Calculations with PET-OMat-S in UPET were performed for one candidate at a time, to identify which of 12 crystals that contain gallium has an elastic constant C13 of 71.44 GPa within 3.00 GPa. For each candidate, the volume per atom is available from earlier calculations and is given in the following table.

```
candidate            volume per atom (Å³)
Ga2SbAs (P-4m2)                     26.87
AlGa2In3P6 (P31m)                   23.60
Ti6GaSn (P-6m2)                     17.27
Y2Sc2GaN5 (R3m)                     12.43
Ga2B3SbN6 (P3m1)                     9.45
Ga2In3As2P3 (R3m)                   25.40
AlGa4B3As4N4 (P3m1)                 14.13
Sc3Ga5N8 (P3m1)                     12.87
GaPd2 (P-62m)                       15.10
GaB3P2N2 (P3m1)                     10.34
AlGa5N6 (R3)                        11.56
Al3GaSb2As2 (P-4m2)                 26.69
```

Earlier results for crystals that contain gallium show that those with a larger volume per atom mostly have a lower elastic constant C13. This trend guided the choice of candidates.

The calculation for Ga2SbAs, taken first, yields 35.93 GPa.

The result is too low. The next candidate, Ti6GaSn, has a smaller volume per atom (17.27 Å³) and gives 73.78 GPa.

With this result within the tolerance, the search is complete. It required two runs.